We look for the pressure that gives Al2PBr (R-3m) a mean nearest-neighbour distance of 2.655 Å, within 0.002 Å, using PBE calculations in VASP. Runs can only be set up at the following settings: 0, 0.5, 1, 1.5 and 2 GPa.

The first run, at 0.5 GPa, gives 2.646 Å. So far the result is too low, and it is known that pressure usually brings the atoms closer together. The search therefore continues with 0 GPa and obtains 2.654 Å. With this, the result is within the tolerance and we stop after two runs.